The question is at which biaxial strain in the (0001) plane the density of FeCu5Se6 (P3m1) reaches 6.161 g/cm³, within 0.020 g/cm³. I answered it with PBEsol calculations in VASP 6.6.1. The available settings for runs are -3, 0, +1.5 and +3 %, and no others.

I started at 0 %, which gives 6.270 g/cm³. The value so far is too high. Since stretching a crystal usually lowers its density, the next run was +3 %, which gave 6.036 g/cm³.

Drawing a straight line through the last two results puts the target near +1.4 %. I ran the nearest setting, +1.5 %, and got 6.150 g/cm³. This lies within the tolerance of the target, which ends the search.